The question for TaNbCN (P-6m2) is at which biaxial strain in the (0001) plane its density reaches 11.06 g/cm³, within 0.04 g/cm³. We answer it with PBEsol calculations in Quantum ESPRESSO 7.5. Keep in mind that the calculations can only be done at -2, -1, 0, +1 and +2 %.

Starting point: 0 %, which gives 11.37 g/cm³.

So far the result is too high. We know that stretching a crystal usually lowers its density, so that points to +1 % as the next setting. It gives 11.18 g/cm³.

A straight line through the last two runs reaches the target at about +1.6 %. The nearest available setting is +2 %, which gives 10.99 g/cm³.

Between +1 % and +2 % the result crosses 11.06 g/cm³, but there is no setting in between, and neither end is close enough. We report +2 %, which gives 10.99 g/cm³. A linear estimate places the target near +1.6 %.